Among 11 crystals of space group Pm-3m, the crystal with a Debye temperature of 261.6 K, within 20.0 K, was searched for by calculating candidates individually with PBE in Quantum ESPRESSO.

The mean nearest-neighbour distance of each candidate, as obtained in earlier calculations, appears in the table below.

| candidate | mean nearest-neighbour distance (Å) |
|---|---|
| Pb4SeS3 | 3.032 |
| Ca3GeP | 2.915 |
| Sc3PbC | 2.467 |
| Cd3PbF8 | 2.413 |
| La3PbC | 2.840 |
| YIn3N4 | 2.386 |
| Sc4SN3 | 2.353 |
| LiNi3C | 2.033 |
| CaMg3O4 | 2.223 |
| Y3PbC | 2.661 |
| Sc3AlN4 | 2.215 |

For crystals of space group Pm-3m, previous calculations indicate that those with a larger mean nearest-neighbour distance mostly have a lower Debye temperature, and the next candidate was chosen on this basis.

The first candidate, Y3PbC, gave a Debye temperature of 338.2 K. The result lies above the target. The next candidate, La3PbC, has a larger mean nearest-neighbour distance (2.840 Å) and gave 251.5 K. The search therefore converged on La3PbC, which gave 251.5 K, after two runs.